Choice of pressure for a target lattice parameter a of CuAg3Br2Cl2 (R-3m)

We search for the pressure that brings the lattice parameter a of CuAg3Br2Cl2 (R-3m) to 3.83 Å, within 0.01 Å, using PBE calculations in VASP. The available settings are limited to 0, 1, 2, 3 and 4 GPa.

A first run at 3 GPa gives 3.85 Å. The current value is too high, and pressure usually shortens the lattice parameters. The search therefore moves to 4 GPa, which yields 3.82 Å. This lies within the tolerance, and the search is complete. Between the runs, the interpolated setting for exactly 3.83 Å is about 3.67 GPa.